### Finding a crystal with a set minimum direct gap among crystals of two elements

The target is a minimum direct gap of 8.56 eV, within 0.20 eV. The candidates are 13 crystals of two elements. Each run uses GAM in VASP on one candidate.

For every candidate, the mean atomic mass is already known. It is given in the table below.

| candidate | structure | mean atomic mass (u) |
|---|---|---|
| Sc2Se3 | C2/m | 65 |
| Sc2O3 | C2/m | 28 |
| GeO2 | I-42d | 35 |
| BeTe | zinc blende | 68 |
| CO2 | I-42d | 15 |
| SiO2 | P3_221 | 20 |
| WO3 | P4/nmm | 58 |
| Y2O3 | P-3m1 | 45 |
| YP5 | P2_1/m | 41 |
| SnO2 | I-42d | 50 |
| Sc2S3 | C2/m | 37 |
| SbO2 | C2/c | 51 |
| MgO2 | Pa-3 | 19 |

For crystals of two elements, earlier results link mean atomic mass and minimum direct gap. A higher value of one mostly comes with a lower value of the other. The choice of candidates follows this.

SnO2 is calculated first. It gives 2.34 eV.

This result is too low. A crystal with a lower mean atomic mass is therefore next. This is MgO2, with a mean atomic mass of 19 u. It gives 4.26 eV.

The value is below the target. The next candidate should have a lower mean atomic mass. CO2 has 15 u, and it gives 8.46 eV.

The tolerance is met. The search ends after three runs.